Among 10 crystals that contain silicon, we look for one with a maximum zone-centre phonon frequency without LO shift of 489.63 cm⁻¹ ± 8.00 cm⁻¹. Candidates are calculated one by one with HSEsol in the unnamed plane-wave code.

The mean atomic mass of each candidate is already known:

```
candidate,mean atomic mass (u)
NbSi2 (Cmcm),49.7
ZrSiO4 (I4_1/amd),30.6
VSi2 (Cmcm),35.7
CoSi (CsCl type),43.5
PtRhSi (half-Heusler),108.7
TiSi2 (Cmcm),34.7
PtSiGe (half-Heusler),98.6
BaSi2 (CdI2 type),64.5
CoPtSi (half-Heusler),94.0
PdPtSi (half-Heusler),109.9
```

In earlier results on crystals that contain silicon, the maximum zone-centre phonon frequency without LO shift was mostly lower for those with a higher mean atomic mass. This trend guides the choice.

We begin with CoSi. Its maximum zone-centre phonon frequency without LO shift comes out as 292.47 cm⁻¹. This is too low, so the next candidate has a lower mean atomic mass: ZrSiO4, at 30.6 u. It gives 1037.20 cm⁻¹. A straight line through the last two results puts the target at a mean atomic mass of about 40.1 u. Of the remaining candidates, VSi2 comes nearest (35.7 u) and gives 486.94 cm⁻¹. This is the crystal the search was looking for. It took three runs.